Candidates: 12 films that contain strontium. Wanted: a surface energy of 0.981 J/m², tolerance 0.020 J/m². The surface energy is computed candidate by candidate with PBEsol in VASP 6.6.1.

Earlier calculations give the mean nearest-neighbour distance for every candidate. These values are listed here.

```
candidate          crystal structure    film  mean nearest-neighbour distance (Å)
SrAl2Si2(10-11)                P-3m1   9.7 Å                                2.597
Sr2AgPtAs2(11-20)              P-6m2   8.7 Å                                2.655
SrCu2O3(100)                    Cmmm   3.9 Å                                1.936
Sr2ZrHfO6(100)                  I4/m   8.6 Å                                2.107
SrS(001)                   rock salt   9.0 Å                                2.957
Sr4As2O(100)                  I4/mmm  12.0 Å                                2.712
BaSrBi(100)                   I4/mmm   7.6 Å                                3.455
SrCaSi(010)                     Pnma   7.3 Å                                2.947
SrSnS3(010)                     Pnma   3.9 Å                                2.487
Sr2ScVO6(100)                   I4/m   5.5 Å                                1.931
SrF2(010)                       Pnma   7.5 Å                                2.385
SrMnCuAs2(100)                 I-4m2   4.0 Å                                2.489
```

Among films that contain strontium, a larger mean nearest-neighbour distance mostly goes with a lower surface energy. This is known from earlier results. The search uses it to pick candidates.

1. Candidate 1 is SrF2(010). The calculated surface energy is 0.585 J/m².
2. Too low. So the next pick has a smaller mean nearest-neighbour distance. SrCu2O3(100), with 1.936 Å, gives 0.989 J/m².

This is the crystal that was looked for. The search ends here.